Among 12 films that contain niobium, which has an ionisation energy of 7.462 eV, within 0.200 eV? We calculate the ionisation energy for one candidate after another with PBE in the unnamed code.

The mean nearest-neighbour distance of each candidate is known from earlier calculations and is listed below.

| candidate | crystal structure | film | mean nearest-neighbour distance (Å) |
|---|---|---|---|
| NbN(110) | I4_1md | 5.1 Å | 2.123 |
| Li2Nb2SeO5(10-11) | – | 9 Å, Se at the surface | 1.966 |
| NbRuSb(110) | half-Heusler | 8.7 Å | 2.556 |
| Na2Nb2SeO5(10-11) | – | 9 Å, Se at the surface | 2.043 |
| HfNbO4(010) | Pmmn | 7.2 Å | 2.010 |
| NbAlO4(100) | C2/m | 17.5 Å | 1.871 |
| NbP(110) | I4_1md | 14.2 Å | 2.500 |
| NbSiC2(11-20) | P3m1 | 4.8 Å | 1.899 |
| Nb2Se3(010) | P2_1/m | 5.2 Å | 2.534 |
| TiNbO4(100) | P-42_1m | 9.5 Å | 1.904 |
| Na2Nb2SO5(10-11) | – | 9 Å, S at the surface | 2.026 |
| LiNbO3(10-11) | R-3 | 13.0 Å | 1.903 |

The choice is guided by a trend seen in earlier results for films that contain niobium: a larger mean nearest-neighbour distance mostly comes with a lower ionisation energy.

The first candidate is NbRuSb(110). Its ionisation energy comes out as 4.179 eV.

The result is below target, so a smaller mean nearest-neighbour distance is called for. HfNbO4(010) has 2.010 Å and comes out at 3.311 eV.

This departs from the rule of thumb, since the result for HfNbO4(010) moved away from the target. The mean nearest-neighbour distance is not all that counts. The search continues. Since that is too low, NbAlO4(100), with a smaller mean nearest-neighbour distance of 1.871 Å, is next. Result: 7.587 eV.

Since this agrees with the target 7.462 eV, the crystal sought has been found.